This entry determines the biaxial strain in the (110) plane at which the minimum optical phonon frequency of SnO2 (P4_2/mnm) reaches 125 cm⁻¹, within 2 cm⁻¹, using r2SCAN+D3(BJ) calculations in the unnamed plane-wave code. Runs exist for -1.2, 0, +1.2 and +2.4 % only.

Starting at 0 % yields 113 cm⁻¹. The result falls short of the target. To find the direction, a second run follows at +1.2 % and yields 126 cm⁻¹.

With that, the result lies within the tolerance, and the search stops after two runs. For exactly 125 cm⁻¹, interpolating between runs gives a setting of about +1.11 %.